Density of GaP (zinc blende) tuned by biaxial strain in the (001) plane

Calculations with AM05 in VASP 6.6.1 were used to find the biaxial strain in the (001) plane that brought the density of GaP (zinc blende) to 4.209 g/cm³, within 0.010 g/cm³. We could run the calculations at -2.4, -1.2, 0, +1.2 and +2.4 %, and at no other settings.

Started at −2.4 %. Result: 4.269 g/cm³. So far the result was too high. It is known that stretching a crystal usually lowers its density. On that basis 0 % was chosen next. It gave 4.150 g/cm³. The last two results, joined by a straight line, put the target near −1.2 %. The next run was at −1.2 %, the closest available, and gave 4.208 g/cm³. That met the target within the tolerance. The search was closed after three runs.

Runs, in the order made:

| strain (%) | density (g/cm³) |
|---|---|
| −2.4 | 4.269 |
| 0 | 4.150 |
| −1.2 | 4.208 |